Take WMoO6 (Amm2). Which biaxial strain in the (001) plane gives it a minimum direct gap of 2.87 eV, to within 0.02 eV? We'll find out by running HSE06@PBE in GPAW 26.7.0. Before these runs, the structures had already been relaxed, using PBEsol. We can't pick any setting we like. We can run at -1.6, -0.8, 0, +0.8 and +1.6 %, and only there.

We start at 0 %. That gives 3.03 eV.

The value is too high. To see which way it moves, we need a second run. At −0.8 % it's 3.11 eV.

A linear estimate from the last two runs says about +1.60 %. Closest available is +1.6 %. It gives 2.88 eV.

That is inside the tolerance. We end the search after three runs.